## Determination of the pressure that gives AlCuAgPt (Pmmm) the required Fermi velocity

At which pressure does AlCuAgPt (Pmmm) attain a Fermi velocity of 7.121 ×10⁵ m/s, within a tolerance of 0.008 ×10⁵ m/s? Calculations with PBEsol in VASP are used to answer this. Calculations are available only at the following settings: 0, 3, 6 and 9 GPa.

A first calculation is carried out at 6 GPa. It gives 7.143 ×10⁵ m/s.

The value exceeds the target, but one run alone does not indicate the direction of change. A second calculation at 0 GPa gives 7.050 ×10⁵ m/s.

The target is enclosed by the runs at 0 GPa and 6 GPa. A calculation at 3 GPa, which lies between them, gives 7.101 ×10⁵ m/s.

For the neighbouring settings 3 GPa and 6 GPa, the calculated values enclose the target of 7.121 ×10⁵ m/s. Neither is within the tolerance, so the search closes without a result. The closest value, 7.101 ×10⁵ m/s, belongs to 3 GPa, and a linear estimate places the target near 4.4 GPa.